The task is to find the strain along [1-100] under uniaxial stress that brings the density of BN (wurtzite) to 3.437 g/cm³, within 0.004 g/cm³, with GFN1-xTB calculations in tblite. No settings other than -1, 0, +1 and +2 % were accessible to the calculations.

At 0 %, the first run yields 3.488 g/cm³. It is known that stretching a crystal usually lowers its density. As the current value is too high, the next run uses +2 % and gives 3.435 g/cm³. With this value inside the tolerance, no further runs are needed.